The aim is to find the strain along [001] under uniaxial stress that brings the volume per atom of CdSnSe2 (P4/mmm) to 24.60 Å³ within 0.04 Å³, using r2SCAN calculations performed in VASP. The available runs are restricted to the settings -2.4, -1.2, 0, +1.2 and +2.4 %.

A first calculation at +1.2 % gives 25.18 Å³. As the current value is too high and stretching a crystal usually gives it more volume, the search moves to -1.2 %. The result there is 24.79 Å³. From the last two runs, a linear estimate puts the target at approximately -2.4 %. The next run is therefore at -2.4 %, the nearest setting available, and gives 24.60 Å³. The value is within the tolerance of the target, so the search stops here, after three runs in total.